Which of 10 crystals that contain aluminium has a minimum direct gap of 2.3 eV, within 0.2 eV? We calculate minimum direct gap for one candidate at a time, at the PBEsol level with Quantum ESPRESSO. Previously calculated values of the mean nearest-neighbour distance for all candidates are collected in the table that follows.

| candidate | structure | mean nearest-neighbour distance (Å) |
|---|---|---|
| LaAlO3 | P-6m2 | 2.0884 |
| AlInAsP | Pmm2 | 2.4498 |
| YAlO3 | Pnma | 1.9716 |
| Al2GaIn2P5 | C2 | 2.3968 |
| Y2Sc3AlN6 | Cm | 2.1742 |
| AlHO2 | Pnnm | 1.3872 |
| YAlO3 | P6_3/mmc | 1.9320 |
| Al2Ga2Sb3As | P-4m2 | 2.5925 |
| Al5Ga5C6N2 | P3m1 | 1.9464 |
| GaAlN2 | P4/nmm | 2.0327 |

Among crystals that contain aluminium, a larger mean nearest-neighbour distance has mostly gone with a smaller minimum direct gap in earlier results. The choice of candidates follows this trend.

The calculation for Al2Ga2Sb3As comes first and returns 0.6 eV.

Next is Al2GaIn2P5, whose mean nearest-neighbour distance of 2.3968 Å is smaller. Its result is 1.8 eV.

Since the value is too low, Y2Sc3AlN6 is tried next, having a smaller mean nearest-neighbour distance of 2.1742 Å. It yields 0.4 eV.

Against expectation, Y2Sc3AlN6 moves the result away from the target, so more than mean nearest-neighbour distance is at work. The search proceeds. A smaller mean nearest-neighbour distance is needed, and YAlO3 (P6_3/mmc) (1.9320 Å) is calculated next, returning 3.9 eV.

A straight line through the last two results puts the target at a mean nearest-neighbour distance of about 2.0427 Å. Closest among those left is GaAlN2 (2.0327 Å), which gives 2.2 eV.

Matching the target of 2.3 eV, this crystal is the one sought, found after five runs.